This search covers 12 crystals that contain cadmium and looks for an elastic constant C33 of 69.89 GPa within 2.00 GPa, using Stillinger-Weber as implemented in LAMMPS 22 Jul 2025 for one candidate after another. The following table collects the volume per atom of the candidates from earlier calculations.

| candidate | structure | volume per atom (Å³) |
|---|---|---|
| ZnCd4Te3S2 | R3m | 29.0 |
| Cd5Te4Se | R3m | 32.7 |
| Zn3Cd5Se7S | R3m | 25.4 |
| Zn4CdTe2S3 | R3m | 24.2 |
| Zn2CdHgS4 | P3m1 | 22.2 |
| Zn2CdTe2Se | I-4m2 | 28.1 |
| Zn4CdTe5 | R3m | 29.4 |
| Cd6Te5S | P-4m2 | 32.3 |
| Cd3SeS2 | P3m1 | 25.8 |
| Zn2Cd2TeSe3 | R3m | 26.4 |
| Zn2CdTe2Se | P3m1 | 28.0 |
| Zn5Cd3S8 | P3m1 | 21.5 |

Earlier results tell us that for crystals that contain cadmium, the elastic constant C33 is mostly lower when the volume per atom is larger. That guides the choice here. For Zn2CdTe2Se (I-4m2), the first candidate, the elastic constant C33 is 84.58 GPa. Too high. The next candidate is Zn4CdTe5, with a larger volume per atom of 29.4 Å³, and it gives 77.47 GPa. That is too high, so next we take a crystal with a larger volume per atom: Cd6Te5S, whose volume per atom is 32.3 Å³. It gives 68.70 GPa. That is close enough to 69.89 GPa, and this crystal is the one we were after.